Problem: from 12 crystals of space group Immm, find a crystal with an effective hole mass of 0.533 mₑ (tolerance 0.060 mₑ). The effective hole mass is computed with r2SCAN in VASP for one candidate at a time. Earlier calculations give the following values of band gap for the candidates.

```
candidate,band gap (eV)
YSc2N3,0.4
ZrGe2O6,1.3
ScIn2N3,1.3
RbO,2.3
TiSi3O8,2.3
HfSi3O8,4.3
HfTi2SiO8,2.3
CsO,2.1
MgZn3Cl8,3.7
CaS2,0.5
HfSi2SnO8,3.4
YSc4N5,0.4
```

Earlier results for crystals of space group Immm show that those with a larger band gap mostly have a larger effective hole mass. This guides the choice of candidates. For HfSi3O8, chosen first, the result is 1.554 mₑ. The value is too high. Moving to a smaller band gap, we calculate TiSi3O8, whose band gap is 2.3 eV, and obtain 1.442 mₑ. The last value is too high. Choosing a smaller band gap leads to CaS2, with a band gap of 0.5 eV, which gives 0.513 mₑ. Since this value is within the tolerance of the target, the crystal is the one sought, found after three runs.